## Finding a crystal with a given formation energy among crystals that contain lithium

Using SevenNet 0.13.0 with SevenNet-0, we calculate the formation energy of 15 crystals that contain lithium one at a time, until one reaches -1.89 eV/atom within 0.10 eV/atom.

Known values of the mean nearest-neighbour distance, taken from earlier calculations, are given for all candidates in the table.

| candidate | mean nearest-neighbour distance (Å) |
|---|---|
| Li2NbOsO6 (R-3) | 1.982 |
| Li2CdGe (Heusler) | 2.794 |
| Li2TaSbO6 (R3) | 1.984 |
| Li2PdPbO4 (I-4m2) | 2.211 |
| LiF (CsCl type) | 2.214 |
| LiAgH2 (Pmn2_1) | 1.825 |
| Li2ZnSnS4 (I-4) | 2.393 |
| Li4Mg2ZnCdAg8 (P2/m) | 2.773 |
| NaLiO (Pnma) | 2.156 |
| LiGaO2 (P3m1) | 1.857 |
| Na2LiSbO4 (P-6m2) | 2.088 |
| LiPd2Sn2 (P4/nmm) | 2.762 |
| LiAlPb2O6 (P4/mmm) | 2.261 |
| LiSc2NbO6 (Pm) | 1.980 |
| LiCuAgTeS3I (P1) | 2.430 |

Earlier results for crystals that contain lithium show that those with a larger mean nearest-neighbour distance mostly have a higher formation energy. This guides the choice of candidates.

First up is LiSc2NbO6: -2.96 eV/atom. The value lies below the target. Next is Li2ZnSnS4, whose mean nearest-neighbour distance of 2.393 Å is larger, and it gives -0.91 eV/atom. The linear estimate from the last two results is a mean nearest-neighbour distance of about 2.196 Å. Li2PdPbO4, with 2.211 Å, is nearest among those left and gives -1.14 eV/atom. Above target, so we choose a smaller mean nearest-neighbour distance. Li2NbOsO6 (1.982 Å) gives -1.92 eV/atom. Here the search ends, since this is the crystal that was looked for.